Finding the biaxial strain in the (010) plane that gives LiCuS2 (Pnnm) the wanted density

At which biaxial strain in the (010) plane does the density of LiCuS2 (Pnnm) come to 3.600 g/cm³, within 0.008 g/cm³? Calculations with PBEsol in GPAW answer this. Keep in mind that calculations are possible at -4.5, -3, -1.5 and 0 % only.

The first run, at −1.5 %, gives 3.548 g/cm³.

So far the result is too low, and it is known that stretching a crystal usually lowers its density. The search therefore continues with −3 % and obtains 3.603 g/cm³.

With this, the result is within the tolerance and we stop after two runs.